### Crystals of space group P4/mmm: search by formation energy

This section searches 11 crystals of space group P4/mmm for a formation energy of -1.565 eV/atom within 0.080 eV/atom, calculating one candidate after another with r2SCAN in VASP.

Known mean nearest-neighbour distance of the candidates (earlier calculations):

| candidate | mean nearest-neighbour distance (Å) |
|---|---|
| Ba3ZrTi2O9 | 2.171 |
| SrCdO2 | 2.464 |
| NaTi2BiO6 | 2.080 |
| BaSrNb2O6 | 2.193 |
| YTi2S4I | 2.474 |
| La2MgTiO6 | 2.075 |
| Ba2SrTi3O9 | 2.139 |
| Pb4Te3Se | 3.180 |
| NaLaNb2O6 | 2.159 |
| Ca2ZrRuO6 | 2.137 |
| SrCaZr2O6 | 2.231 |

Rule from earlier results, limited to crystals of space group P4/mmm: a larger mean nearest-neighbour distance mostly goes with a higher formation energy. This rule guides the choice.

The first run, on Ca2ZrRuO6, yields -2.693 eV/atom. Too low. Next: SrCdO2, with a larger mean nearest-neighbour distance (2.464 Å). Result: -2.091 eV/atom. The value is below the target, which calls for a larger mean nearest-neighbour distance. YTi2S4I, at 2.474 Å, gives -1.521 eV/atom. This crystal is the one sought, and the search ends after three runs.